# Which of the sheets that contain tantalum has the wanted work function

Problem: find a crystal among 11 sheets that contain tantalum with a work function of 3.97 eV, within 0.05 eV. Method: calculate the work function with rev-vdW-DF2 in VASP, candidate by candidate. From earlier calculations we know the mean nearest-neighbour distance of each candidate. These values are collected below.

```
candidate          form  mean nearest-neighbour distance (Å)
Ta2PdS6        2 layers                               2.4106
TaSnSe4    single layer                               2.6272
TaMoTe4    single layer                               2.7514
TaSe2      single layer                               2.6037
Ta2Te          2 layers                               2.8829
TaMoO4     single layer                               2.0533
TaPtTe5        2 layers                               2.7369
TaTe2      single layer                               2.7542
TaMoSe2S2      2 layers                               2.4743
TaWS4      single layer                               2.4316
TaCrTe4    single layer                               2.7109
```

The choice is guided by earlier results for sheets that contain tantalum, in which a larger mean nearest-neighbour distance mostly comes with a smaller work function. Our first choice is TaMoTe4, and its work function is 5.17 eV. The result is above the target. We therefore turn to a crystal with a larger mean nearest-neighbour distance, namely Ta2Te (2.8829 Å), and obtain 3.97 eV. This crystal meets the target of 3.97 eV within the tolerance, so it is the one we wanted.